Finding the share of Pb replaced by Sr at which CsPbCl3 (cubic perovskite) reaches the wanted band gap

The question was what share of Pb replaced by Sr brings the band gap of CsPbCl3 (cubic perovskite) to 2.5 eV, give or take 0.2 eV. I searched for the answer with r2SCAN in the unnamed plane-wave code. The settings available to me are 0, 33.3, 66.7 and 100 %, and nothing in between.

My first run, at 33.3 %, gave 3.8 eV. Since the value was too high and one run says nothing about the direction, I checked 100 % too and found 5.8 eV. The last step went the wrong way, so I tried 0 % on the other side. It gave 2.5 eV. This is close enough to 2.5 eV, and the search ended with that run.

Here is the full list of runs, in the order I ran them.

| share replaced (%) | band gap (eV) |
|---|---|
| 33.3 | 3.8 |
| 100 | 5.8 |
| 0 | 2.5 |